**Effect of pressure on the density of InCu3Ag2Sn2 (Pm)**

The pressure at which InCu3Ag2Sn2 (Pm) attains a density of 9.46 g/cm³, within 0.02 g/cm³, is sought through calculations with PET-OMAD-S in UPET. The computed data cover only the settings 0, 1.5, 3 and 4.5 GPa.

The search starts at 3 GPa, with 9.31 g/cm³. The result is too low, and because pressure raises the density, the correction points toward 4.5 GPa. The run there gives 9.45 g/cm³. The result matches the target of 9.46 g/cm³ within the tolerance, so the search ends after two runs.